At what share of In replaced by Si does InAs (wurtzite) reach a lattice parameter c of 7.0527 Å, within 0.0200 Å? To find out, I run calculations with PBEsol in the unnamed plane-wave code. The setup allows runs at 0, 5.56, 12.5 and 25 %, with no settings in between or beyond these.

The run at 5.56 % comes out at 6.9847 Å.

That is too low. With one run it is not yet clear which way to go, so a second run is made at 0 %. It gives 7.0577 Å.

That is close enough to the target of 7.0527 Å, and the search stops after two runs.